We searched for the strain along [100] under uniaxial stress at which the density of ScNbO4 (Cmmm) equals 4.832 g/cm³ to within 0.006 g/cm³. All runs used LDA as implemented in SIESTA 5.4.2. No setting other than -1.6, -0.8, 0, +0.8 and +1.6 % is accessible to the calculations.

A first calculation at 0 % yielded 4.862 g/cm³. So far the result is too high. It is known that stretching a crystal usually lowers its density. The search therefore moves to +1.6 %. There the value is 4.808 g/cm³. From the last two runs, a linear estimate puts the target at about +0.89 %. The run at the nearest setting, +0.8 %, yielded 4.836 g/cm³. This lies within the tolerance of the target value. No further runs are needed.